Finding the strain along [0001] under uniaxial stress at which GaInO3 (P6_3/mmc) reaches a target density

We sought the strain along [0001] under uniaxial stress at which the density of GaInO3 (P6_3/mmc) reaches 6.59 g/cm³, within 0.01 g/cm³, using PBEsol calculations in VASP. Within this study, runs can be made at -1.5, 0, +1.5 and +3 % and at no other setting.

The first run, at 0 %, gives 6.67 g/cm³. At this stage the result was too high. It is known that stretching a crystal usually lowers its density, so +1.5 % was chosen next, giving 6.63 g/cm³. At +3 %, the setting closest to the linear estimate of +3.0 %, the result is 6.59 g/cm³. This lies within the tolerance, and the search for 6.59 g/cm³ ended after three runs.